### Finding a crystal with a chosen minimum direct gap among crystals of four elements

Calculations with M06-SX in VASP are used to find which of 15 crystals of four elements reaches a minimum direct gap of 1.134 eV, within 0.200 eV. We go through the candidates one by one. These results rest on structures relaxed with HSE06, which is another method than the one used here. Each candidate comes with a known mean atomic mass, as listed here.

```
candidate             mean atomic mass (u)
AlAuHg2S4 (I-42m)                       94
AlAgHg2S4 (I-42m)                       83
LuScAs2O8 (I-4m2)                       41
Zn2GaPN4 (I-4)                          36
BaAgSeF (P4/nmm)                        86
LuScV2O8 (I-4m2)                        37
InCuSi2O6 (R3)                          33
NaAlHg2S4 (I-42m)                       72
LuScNb2O8 (I-4m2)                       44
YBiSeO2 (Cmcm)                          82
Cd5HgSe2S4 (P3m1)                       87
Sc2AlInN4 (P4mm)                        36
HgPb5Se2S4 (P-6m2)                     127
Sc2GaInN4 (P4mm)                        41
ZnSnAsP (I2_12_12_1)                    72
```

Among crystals of four elements, a higher mean atomic mass has mostly gone with a smaller minimum direct gap in earlier results. This helps us decide which candidate to try. Our first calculation is for BaAgSeF. The minimum direct gap is 2.402 eV. We are above the target, so the next crystal should have a higher mean atomic mass. Cd5HgSe2S4 fits, with 87 u, and gives 1.384 eV. Too high. To bring the value down, we move to a higher mean atomic mass. The next candidate is AlAuHg2S4 with 94 u, and it gives 1.182 eV. That is close enough to 1.134 eV, and the search ends with this crystal.